## Finding the wanted minimum direct gap among crystals that contain lead

The question is which of 11 crystals that contain lead has a minimum direct gap of 1.63 eV, within 0.07 eV. I calculate the minimum direct gap with PBEsol in FLEUR, one candidate at a time. The geometries are those relaxed with HSE06, a separate step with another method. I start from the known mean atomic mass of the candidates, listed here.

```json
[
  {"candidate": "ZnCdPbSe3 (P3m1)", "mean atomic mass (u)": 104},
  {"candidate": "ZnHgPbSe3 (P3m1)", "mean atomic mass (u)": 118},
  {"candidate": "ScTaPb2O6 (Fm-3m)", "mean atomic mass (u)": 74},
  {"candidate": "Ca2PbO4 (I4/mmm)", "mean atomic mass (u)": 50},
  {"candidate": "CaSn2PbO6 (P4/mmm)", "mean atomic mass (u)": 58},
  {"candidate": "PbTe (rock salt)", "mean atomic mass (u)": 167},
  {"candidate": "Sr2PbO4 (I4/mmm)", "mean atomic mass (u)": 64},
  {"candidate": "PbS2 (Fd-3m)", "mean atomic mass (u)": 90},
  {"candidate": "ZrPb2O4 (I4/mmm)", "mean atomic mass (u)": 81},
  {"candidate": "MgPb2S3 (Immm)", "mean atomic mass (u)": 89},
  {"candidate": "Ba4PbO5 (I4/m)", "mean atomic mass (u)": 84}
]
```

For crystals that contain lead, earlier results show the minimum direct gap mostly falling as the mean atomic mass rises. I use this to pick the next candidate.

For PbS2, the first candidate, the minimum direct gap comes out at 0.44 eV. The result falls short, so a crystal with a lower mean atomic mass comes next. For Ca2PbO4 (50 u) I get 2.00 eV. The linear estimate from the last two results points to a mean atomic mass of about 59 u. CaSn2PbO6 is nearest among those left, with 58 u, and comes out at 1.64 eV. With 1.64 eV, CaSn2PbO6 meets the target. That takes three runs.